# Searching among crystals of space group Fm-3m that contain fluorine for a prescribed lattice parameter a

Which of 11 crystals of space group Fm-3m that contain fluorine has a lattice parameter a of 8.132 Å, within 0.060 Å, is examined here with PBEsol in VASP, the lattice parameter a being calculated for one candidate at a time.

The table below lists the known mean atomic mass of each candidate.

\begin{tabular}{lr}
\hline
candidate & mean atomic mass (u) \\
\hline
SiH8N2F6 & 10 \\
Rb2YInF6 & 49 \\
K2InTlF6 & 51 \\
Na3AsF6 & 26 \\
CsK2AlF6 & 35 \\
SnF3 & 44 \\
Cs3SbF6 & 63 \\
Rb2MoF6 & 42 \\
Rb2InBiF6 & 61 \\
RbK2YF6 & 37 \\
Li3AsF6 & 21 \\
\hline
\end{tabular}

In earlier results for crystals of space group Fm-3m that contain fluorine, crystals with a higher mean atomic mass were mostly found to have a larger lattice parameter a, and this was taken into account in choosing the next candidate.

Calculation of CsK2AlF6 as the first candidate yields 9.057 Å. The result lies above the target. Accordingly, SiH8N2F6, whose mean atomic mass of 10 u is lower, is calculated next and gives 8.112 Å. The target of 8.132 Å is reached within the tolerance, and the search was completed after two runs with this crystal.